Dependence of the mean nearest-neighbour distance of MgZn2CdS4 (R3m) on thickness of a film with (11-20) faces

The task is to locate the thickness of a film with (11-20) faces for which the mean nearest-neighbour distance of MgZn2CdS4 (R3m) equals 2.313 Å, with a tolerance of 0.001 Å. All runs use PET-OMAD-S in UPET. Calculations are available only at 3.9, 5.9, 7.8 and 9.8 Å, so the question can be answered only for these settings.

For the first run, at 9.8 Å, the value obtained is 2.328 Å. Because the opening run at the extreme end of the range already produced a value above the target, the search could move in one direction only. At 5.9 Å the result was 2.313 Å. This lies within the tolerance, and the search ends.